**Matching a set density among crystals that contain nickel**

Among 12 crystals that contain nickel, the search looks for a density of 4.9 g/cm³, within 0.2 g/cm³. Each candidate is calculated in turn with MACE-MPA-0 in MACE 0.3.16.

Already available for all candidates is the mean atomic mass:

| candidate | structure | mean atomic mass (u) |
|---|---|---|
| Be2CoNi | Heusler | 33.91 |
| La2TiNiO6 | P4/mmm | 48.04 |
| ZnNiSeS | Cm | 58.78 |
| NiPdSiGe | Pm | 66.46 |
| ZrCo5NiSi6 | Cmm2 | 47.16 |
| TiAl8CoNi4 | P2/m | 39.82 |
| Fe2NiPt | P4mm | 91.37 |
| ZnNi3Ru2 | P4/mmm | 73.93 |
| Fe2Ni9Pt | Cmmm | 69.58 |
| NiCuAg4Sn2 | Pm | 98.89 |
| TaNiSi | half-Heusler | 89.24 |
| Ni4Si3Ge | R3 | 48.96 |

Earlier results show a pattern for crystals that contain nickel. Those with a higher mean atomic mass mostly also have a higher density, which guides the next pick.

The search starts with La2TiNiO6, which gives 6.6 g/cm³. That is too high, so a crystal with a lower mean atomic mass is next: TiAl8CoNi4, at 39.82 u. It gives 4.8 g/cm³. This is the crystal that was sought, and the search ends.